Here we search for the strain along [0001] under uniaxial stress that brings the uniaxial stress of Cd6HgTe7 (R3m) to -0.7 GPa within 0.1 GPa, using PET-OMat-S in UPET 0.3.1. Keep in mind that runs are possible only at -3, -1.5, +1.5 and +3 %.

At -3 %, the starting point, the result is -1.4 GPa. So far the result is too low. We know that more stretching needs more tensile stress, and this tells us which side to move to. The next setting is -1.5 %, and it gives -0.7 GPa. This matches the target of -0.7 GPa within the tolerance, so the search stops after two runs.